## Selecting from crystals of two elements by target volume per atom

Target: a volume per atom of 25.72 Å³, within 0.60 Å³, among 10 crystals of two elements. Each candidate is calculated in turn using PBEsol0 in VASP.

Listed below is the mean atomic mass of each candidate, known beforehand.

| candidate | structure | mean atomic mass (u) |
|---|---|---|
| ZnS | zinc blende | 49 |
| SiC | zinc blende | 20 |
| BAs | zinc blende | 43 |
| GaSb | zinc blende | 96 |
| HfC | rock salt | 95 |
| GaP | zinc blende | 50 |
| AgBr | rock salt | 94 |
| MoP | WC type | 63 |
| HgS | WC type | 116 |
| InTe | rock salt | 121 |

Earlier results for crystals of two elements show that those with a higher mean atomic mass mostly have a larger volume per atom, which guides the choice.

First comes HfC. Its volume per atom is 12.14 Å³. The last result is too low, so a crystal with a higher mean atomic mass comes next: InTe, at 121 u. It gives 28.38 Å³. A linear estimate from the last two results places the target near a mean atomic mass of 117 u. The closest remaining candidate is HgS (WC type), at 116 u, which gives 18.77 Å³. Search closed without a match. On the results so far and the rule guiding the search, the wanted crystal should have a mean atomic mass between 116 u and 121 u, but none of the untried candidates falls within that range. The nearest result was that of InTe, at 28.38 Å³.